The task for NbAlRu2 (P4/mmm) is to find the strain along [100] under uniaxial stress that brings its Fermi velocity to 4.46 ×10⁵ m/s, within 0.02 ×10⁵ m/s, using PBE calculations in VASP. Of all possible settings, only -1.2, 0, +1.2 and +2.4 % can be used in a run.

Starting point 0 % yields 4.39 ×10⁵ m/s. The value lies below the target. Since one run cannot tell which direction helps, a second is made at +1.2 %, with 4.26 ×10⁵ m/s. A straight line through the last two runs reaches the target near -0.6 %. The nearest available setting is -1.2 %, which gives 4.45 ×10⁵ m/s. This meets the tolerance. Search finished.

The table below collects every run so far, in order of execution.

\begin{tabular}{lr}
\hline
strain (\%) & mean Fermi velocity (×10⁵ m/s) \\
\hline
0 & 4.39 \\
1.2 & 4.26 \\
-1.2 & 4.45 \\
\hline
\end{tabular}